Find the biaxial strain in the (10-10) plane for which the mean nearest-neighbour distance of Nb2AlN (P6_3/mmc) equals 2.3381 Å, within 0.0020 Å. The calculations use PBEsol and run in VASP. The runs can be done at -2.4, -1.2, 0, +1.2 and +2.4 %. No other settings are possible.

We start at +1.2 %. The result is 2.3460 Å.

The value so far is too high. We know that stretching a crystal usually moves its atoms apart. So the next setting is -1.2 %, on the side this points to. It gives 2.3232 Å.

Fit a straight line to the last two points. The target falls at about +0.4 %. So the next run is at 0 %. It gives 2.3372 Å.

The result lies within the tolerance. We are done after three runs.

Here are the runs from this exercise, listed in the order they were made.

```json
[
  {"strain (%)": 1.2, "mean nearest-neighbour distance (Å)": 2.3460},
  {"strain (%)": -1.2, "mean nearest-neighbour distance (Å)": 2.3232},
  {"strain (%)": 0, "mean nearest-neighbour distance (Å)": 2.3372}
]
```